Calculations with revPBE in Quantum ESPRESSO 7.5 are used to determine the biaxial strain in its plane at which the minimum direct gap of MoSe2 (single layer) equals 1.307 eV, within a tolerance of 0.010 eV. Only the settings 0, +1, +2 and +3 % can be used in the calculations.

Starting at 0 %, the value comes out as 1.402 eV.

An initial value above the target, obtained at the limit of the range, left settings on only one side to try. Next was +1 %: 1.312 eV.

Since this is within the tolerance, the search is complete.